We search for the pressure that gives La2Y2Si3 (P-6m2) a mean nearest-neighbour distance of 2.7166 Å within 0.0030 Å. The mean nearest-neighbour distance is calculated with PBE in VASP 6.6.1. Only the settings 0, 1.5, 3 and 4.5 GPa are available for calculation.

Run 1 is at 1.5 GPa and gives 2.7612 Å. The search has so far given a value that is too high. We used the fact that pressure usually brings the atoms closer together to choose the next setting. That setting is 4.5 GPa. The result is 2.7180 Å. This result matches the target of 2.7166 Å within the tolerance. The search ends here, after two runs.